Screening crystals that contain nitrogen for a target shear modulus

The question is which of 10 crystals that contain nitrogen has a shear modulus of 104 GPa, within 3 GPa. I calculate the shear modulus with PET-OMAD-S+D3(BJ) in UPET, one candidate at a time. We already have the formation energy for every candidate from earlier calculations. They are:

```
candidate   structure  formation energy (eV/atom)
YSc2N3         I4/mmm                     -2.0955
Zr2SiN4         I-42d                     -1.5127
YScAlN3          P3m1                     -1.7659
Si2Ge3SnN8         Pm                     -0.5054
YScInN3          Imm2                     -1.3496
NaAlSi2N4         I-4                     -1.1739
ScAl4GaN6          Cm                     -1.4132
Sc2Al3GaN6       P3m1                     -1.4852
ScAl2InN4       P-42m                     -1.1683
Hf5GeN8            Pm                     -1.3678
```

For crystals that contain nitrogen, earlier results show the shear modulus mostly falling as the formation energy rises. I use this to pick the next candidate. Si2Ge3SnN8 goes first, at 70 GPa. The result falls short, so a crystal with a lower formation energy comes next. For ScAl2InN4 (-1.1683 eV/atom) I get 71 GPa. Too low, so I move to a lower formation energy. YScAlN3 has -1.7659 eV/atom and comes out at 130 GPa. The linear estimate from the last two results points to a formation energy of about -1.5026 eV/atom. Zr2SiN4 is nearest among those left, with -1.5127 eV/atom, and comes out at 80 GPa. After four runs, the search ends without a match. The results so far and the rule behind the search point to a crystal with a formation energy between -1.7659 eV/atom and -1.5127 eV/atom, but none of the untried candidates lies in that range. The closest value comes from Zr2SiN4, at 80 GPa.